Calculations with PBEsol in VASP are used to find out at which biaxial strain in the (001) plane the mean nearest-neighbour distance of Ti3NbO8 (C2/m) equals 1.977 Å, to within 0.002 Å. Runs are available only at the following settings: -2.4, -1.2, 0, +1.2 and +2.4 %.

Starting at -1.2 %, the calculation returns 1.959 Å. Because stretching a crystal usually moves its atoms apart, and the value so far is too low, the workflow moves to +1.2 %. This run gives 1.976 Å. This result is within the tolerance, so the search ends here.